**Selecting a crystal with a target minimum direct gap from crystals of two elements**

From 11 crystals of two elements, a crystal with a minimum direct gap of 4.0 eV, within 0.2 eV, was sought. Each candidate was calculated individually with r2SCAN in VASP 6.6.1. Earlier calculations had given the formation energy of every candidate. These values are collected in the following table.

```
candidate             formation energy (eV/atom)
InF3 (ReO3 type)                           -2.79
SiSn (Pnnm)                                 0.13
Mg2Si (antifluorite)                       -0.20
SnO2 (C222_1)                              -1.41
Si5Ge7 (C2)                                 0.21
LiCl (CsCl type)                           -1.77
ZnSe (zinc blende)                         -0.85
Si7Ge (Amm2)                                0.00
MgS (P4_2/mnm)                             -1.63
BP (wurtzite)                              -0.48
BaS (NiAs type)                            -2.33
```

Earlier results for crystals of two elements had shown a tendency for those with a higher formation energy to have a smaller minimum direct gap, and the search made use of this. The search began with SiSn, which gave 0.4 eV. The next candidate, LiCl, was chosen for its lower formation energy of -1.77 eV/atom, because the previous value was too low. It gave 5.8 eV. According to a linear estimate, the target corresponded to a formation energy of about -1.14 eV/atom. The next candidate was SnO2 (-1.41 eV/atom), which gave 2.8 eV. Fitting a straight line to the last two points gave a formation energy of roughly -1.55 eV/atom for the target. The candidate nearest to this, MgS (-1.63 eV/atom), gave 4.1 eV. This matched the target of 4.0 eV within the tolerance, so this crystal was the one being looked for.